The question addressed is which biaxial strain in the (0001) plane brings the density of NaTlO2 (R-3m) to 8.17 g/cm³, within 0.02 g/cm³. Answers are obtained from PBEsol calculations carried out in VASP. Within this study, a crystal can be evaluated at -3, -2, -1 and 0 % only.

The search begins at 0 %, where the result is 7.98 g/cm³.
The result up to this point is too low. Given that stretching a crystal usually lowers its density, the setting −1 % is examined next. It gives 8.08 g/cm³.
Drawing a straight line through the two most recent points, one expects the target at roughly −1.9 %. The run at −2 %, the nearest available setting, gives 8.18 g/cm³.
This agrees with the target of 8.17 g/cm³ within the tolerance, and the search ends after three runs.